# Share of Mo replaced by W required for a given density of AlMo4S8 (F-43m)

Target: a density of 7.3 g/cm³ for AlMo4S8 (F-43m), within 0.1 g/cm³. Variable: share of Mo replaced by W. Method: SevenNet-l3i5 in SevenNet. The settings at which a run can be performed are 0, 25, 50, 75 and 100 %, and no intermediate values are available.

The first run, at 25 %, gives 5.3 g/cm³. Too low. A second run at 50 % is needed to see which way the value moves. It gives 5.9 g/cm³. Continuing in the same direction, the next run is at 75 %. It gives 6.6 g/cm³. The previous step went the right way but fell short. At 100 %, further along, the result is 7.3 g/cm³. That lies within the tolerance, so no further run is needed. Total: four runs.